# Search among crystals that contain germanium for a target band gap

We search 14 crystals that contain germanium for a band gap of 4.3 eV within 0.2 eV. The band gap of each candidate is calculated separately with B3LYP in VASP. Structure relaxation had been done separately with r2SCAN. Below, each candidate is listed with its known mean atomic mass.

```
candidate        structure  mean atomic mass (u)
Si3GeO8               Pmmm                    24
Zn2SiGeP4               Pc                    44
Sc2Ge2O7              C2/m                    32
ZnAu2GeTe2Se2           P1                   118
GeO2                P6_222                    35
GeC            zinc blende                    42
Zn2SiGeN4               Pc                    36
Zr2TiGeO8               Cm                    36
SiGeO4                  Cc                    27
Zn2SiGeSb4              Pc                    90
Ge8Se5S3              C2/m                    67
Cd2SiGeAs4             I-4                    78
SiGe5N8                 Pm                    36
LaTiAlGeO6           F-43m                    38
```

The choice of candidates is guided by earlier results for crystals that contain germanium. In these, the band gap is mostly smaller when the mean atomic mass is higher.

Candidate 1 is Zn2SiGeP4. Its band gap is 2.4 eV.

The result is below the target. A lower mean atomic mass is chosen next: Si3GeO8, with 24 u, which gives 6.4 eV.

A linear estimate from the last two results places the target near a mean atomic mass of 34 u. The closest remaining candidate is GeO2, at 35 u, which gives 5.5 eV.

The last two results, joined by a straight line, point to a mean atomic mass of about 50 u. GeC is nearest among those left (42 u) and gives 3.1 eV.

A straight line through the last two results puts the target at a mean atomic mass of about 38 u. Of the remaining candidates, LaTiAlGeO6 comes nearest, with 38 u. It gives 4.3 eV.

This crystal meets the target within the tolerance. The search is complete.